Target: a density of 8.402 g/cm³ for ZrHfO4 (P-4m2), within 0.020 g/cm³. Variable: biaxial strain in the (001) plane. Method: LDA in the unnamed plane-wave code. For this search, runs are limited to 0, +0.8, +1.6 and +2.4 %.

A first calculation at 0 % gives 8.624 g/cm³. +1.6 % is chosen next because the value so far is too high and stretching a crystal usually lowers its density. It gives 8.409 g/cm³. This is within the tolerance of the target, and the search stops after two runs.